# Screening of films with (100) faces for a chosen electron affinity

The question here is which of 12 films with (100) faces has an electron affinity of 1.144 eV, within 0.100 eV. I calculated the electron affinity for one candidate at a time with HSE06@PBE in GPAW 26.7.0. The geometry of each crystal comes from a prior relaxation with PBE. I list below the band gap of the candidates, as known from earlier calculations.

| candidate | crystal structure | film | band gap (eV) |
|---|---|---|---|
| Li3PS4(100) | I-42m | 5.6 Å | 3.81 |
| SrClF(100) | P4/nmm | 10.4 Å | 6.42 |
| Mg2ClF3(100) | – | 9 Å, Cl at the surface | 4.68 |
| ZrO2(100) | P4_2/nmc | 16.3 Å | 5.42 |
| GeO2(100) | rutile | 9.0 Å | 3.60 |
| AlGa2Sb2As(100) | Imm2 | 6.4 Å | 0.60 |
| In2Se3(100) | Imm2 | 10.4 Å | 1.95 |
| InAlN2(100) | Pna2_1 | 5.8 Å | 2.26 |
| MgZnF4(100) | P-42_1m | 7.1 Å | 6.93 |
| GaAlN2(100) | Pca2_1 | 11.0 Å | 3.30 |
| Si4Ge(100) | C2/m | 16.9 Å, H-capped | 1.50 |
| Al2GaAs3(100) | – | 10 Å, As at the surface | 1.50 |

Earlier results for films with (100) faces show that those with a larger band gap mostly have a smaller electron affinity, and I used this to guide the choice.

1. I began with GaAlN2(100), which gave 3.228 eV.
2. As the result was above the target, the next candidate needed a larger band gap. SrClF(100), with 6.42 eV, gave 1.187 eV.

That places the crystal within the tolerance, and the search among the candidates ended there.